**Finding a wanted defect formation energy among oxygen interstitials in crystals that contain tin**

The question is which of 9 oxygen interstitials in crystals that contain tin has a defect formation energy of −1.29 eV, within 0.20 eV. I calculated the defect formation energy for one candidate at a time, with r2SCAN in VASP. From earlier calculations we have the maximum shift of a host atom for each candidate:

| candidate | crystal structure | defect | max. shift of a host atom (Å) |
|---|---|---|---|
| SnO2 | I4_1/amd | O interstitial, cell of 31 atoms | 0.570 |
| SnPb4Se3S2 | R-3m | O interstitial, cell of 31 atoms | 0.473 |
| Si3SnO8 | Cmmm | O interstitial, cell of 25 atoms | 0.697 |
| ZrPdSn | half-Heusler | O interstitial, cell of 25 atoms | 0.432 |
| GeSn2Te2Se | P3m1 | O interstitial, cell of 25 atoms | 1.014 |
| SnSiO4 | P2_1 | O interstitial, cell of 25 atoms | 0.438 |
| Sn | diamond | O interstitial, cell of 33 atoms | 0.443 |
| KSnAs | P6_3mc | O interstitial, cell of 25 atoms | 0.335 |
| TaSnS2 | P6_3/mmc | O interstitial, cell of 33 atoms | 0.375 |

For oxygen interstitials in crystals that contain tin, earlier results link the two properties. Those with a larger maximum shift of a host atom mostly have a higher defect formation energy. I picked candidates on that basis.

I started with the O interstitial in TaSnS2, which gives −2.11 eV.

That is too low. So the next candidate has a larger maximum shift of a host atom: the O interstitial in Sn, at 0.443 Å. It gives −1.41 eV.

This is the one. The search among the crystals stops here.